Which of 13 crystals that contain silicon has a band gap of 4.6 eV, within 0.3 eV? The band gap is calculated for one candidate at a time with mBJ in VASP. The calculations start from structures that were relaxed earlier with r2SCAN.

Each candidate's mean atomic mass is already known. The table below lists these values.

\begin{tabular}{lrr}
\hline
candidate & structure & mean atomic mass (u) \\
\hline
SiO2 & rutile & 20.03 \\
Hf3Si3N8 & R3 & 52.27 \\
Si10GeSn & Pm & 39.35 \\
Mg2Zn2SiGeS8 & C2/m & 38.33 \\
CaAg2SiS4 & I222 & 51.52 \\
Si5PbN8 & R-3m & 32.83 \\
CdSiAs2 & I-42d & 72.58 \\
SiGeO4 & P2 & 27.45 \\
Si3SnO8 & Pmmm & 27.58 \\
Co2SiGe & P2\_1 & 54.65 \\
Si7PbC8 & F-43m & 31.24 \\
Zr2SiGeO8 & Pmmm & 34.26 \\
CoSi & P2\_13 & 43.51 \\
\hline
\end{tabular}

In earlier results for crystals that contain silicon, the band gap mostly falls as the mean atomic mass rises, so that a higher mean atomic mass goes with a smaller band gap. The candidates are chosen accordingly.

Starting with CaAg2SiS4, the calculated band gap is 1.6 eV.

The result is below the target. The search therefore moves to a crystal with a lower mean atomic mass, Zr2SiGeO8 (34.26 u), which gives 2.7 eV.

Since the value is too low, a candidate with a lower mean atomic mass is chosen next. This is SiO2, whose mean atomic mass is 20.03 u, and its result is 7.0 eV.

By a straight line through the two latest results, the target lies near a mean atomic mass of 27.97 u. So next is Si3SnO8, at 27.58 u: 4.7 eV.

That meets the target of 4.6 eV within the tolerance, and the search stops after four runs.